At which share of Na replaced by K does the volume per atom of NaI (rock salt) come to 38.49 Å³, within 0.50 Å³? Calculations with PBEsol in Quantum ESPRESSO answer this. Only the settings 0, 25, 50, 75 and 100 % can be used for the calculations.

We start at 0 %, which gives 32.87 Å³. The starting setting sat at the edge of what is available, and the value it produced is too low. That leaves only settings on one side. Running 25 % next gives 35.67 Å³.

From the last two runs, a linear estimate places the target near 50 %. The run at 50 %, the nearest available setting, gives 38.19 Å³. The run at 50 %, with 38.19 Å³, meets the target of 38.49 Å³. This took three runs in total.